Goal of this search: a density of 4.44 g/cm³ for Ba2TlPCl2 (P-6m2), with a tolerance of 0.01 g/cm³. The setting varied is biaxial strain in the (0001) plane. Calculations use MS2 in GPAW 26.7.0. Only a limited set of settings is available. It consists of 0, +1.5, +3 and +4.5 %.

Run one is at 0 %. It yields 4.63 g/cm³. We know that stretching a crystal usually lowers its density. The current value is too high. This points to +1.5 % as the next setting. The result is 4.54 g/cm³. By a straight line through the last two points, the target lies at about +3.2 %. The run at +3 %, the nearest setting, gives 4.45 g/cm³. At +3 %, the result of 4.45 g/cm³ meets the target. In total, three runs were made.